The task is to find the biaxial strain in the (001) plane at which Ba2HfTiO6 (Pmm2) has a mean nearest-neighbour distance of 2.145 Å, to within 0.001 Å. I use MACE-MPA-0 in MACE for the runs. In this workflow I am limited to the settings -1.2, 0, +1.2 and +2.4 %.

At 0 %, the first calculation yields 2.156 Å.

So far the result has been too high. Stretching a crystal usually moves its atoms apart, which is why I chose -1.2 % for the next run. The result was 2.145 Å.

The value is within the tolerance, which completes the search in two runs.